For La2AuIrSi2 (Imm2), the question is which strain along [100] under uniaxial stress gives a transverse strain of -0.74 % within 0.09 %. Each run is a PBEsol calculation in VASP. Calculations are available only at -3, -1.5, +1.5 and +3 %.

The search begins at -1.5 % with a result of 0.49 %. The value so far is too high. Since a crystal that is stretched in one direction usually shrinks across it, the next run uses +3 %, which gives -0.90 %. Between -1.5 % and +3 % lies the target. At +1.5 %, the result is -0.46 %. Neither +1.5 % nor +3 %, two neighbouring settings, gives a result within the tolerance, although the target of -0.74 % lies between them. Setting +3 % is closer, with -0.90 %. The target would be reached at about +2.5 % on a straight line between the two.